Density of Si2Ge3C (P3m1) and the biaxial strain in the (11-20) plane required for a given value

At what biaxial strain in the (11-20) plane does the density of Si2Ge3C (P3m1) reach 4.138 g/cm³, within 0.009 g/cm³? Calculations with PET-OMat-S in UPET 0.3.1 are used to answer this. Runs can be performed only at -1, 0, +1 and +2 %.

The first calculation, at 0 %, yields 4.259 g/cm³. The value so far is too high. Since stretching a crystal usually lowers its density, the next setting is +2 %, which gives 4.138 g/cm³. This falls within the tolerance of the target, so the search ends.